**Locating the strain along [0001] under uniaxial stress at which LiAlO2 (R-3m) reaches a target basal-plane lattice thermal conductivity at 300 K**

Search over strain along [0001] under uniaxial stress for LiAlO2 (R-3m). Goal: basal-plane lattice thermal conductivity at 300 K 31.13 W/(m K) ± 0.40 W/(m K). Each run uses PBEsol in VASP 6.6.1. The available settings are limited to -4.5, -3, -1.5 and 0 %.

At -4.5 % the result is 39.75 W/(m K). Run one sat at the edge of the available settings and came out too high. With one side left to search, -3 % is next. Result: 36.84 W/(m K).

From a straight line through the two latest results, the target is expected near -0.1 %. At 0 %, the nearest setting available, the result is 30.96 W/(m K). The target was 31.13 W/(m K). This result is within tolerance, and the search stops here.